We search for the pressure that brings the mean nearest-neighbour distance of InSb (P4/mmm) to 3.021 Å. The tolerance is 0.001 Å. All runs use PET-MAD-S 1.6 in UPET 0.3.1. The runs are limited to 0, 0.5, 1 and 1.5 GPa.

A run at 0 GPa comes first. It gives 3.048 Å. So far the result is too high. Since pressure usually brings the atoms closer together, the next run uses 1 GPa. The result is 3.029 Å. A straight line through the two latest points suggests 1.42 GPa. Running at 1.5 GPa, as close as the settings allow, gives 3.021 Å. This is close enough to the target of 3.021 Å. The search is complete.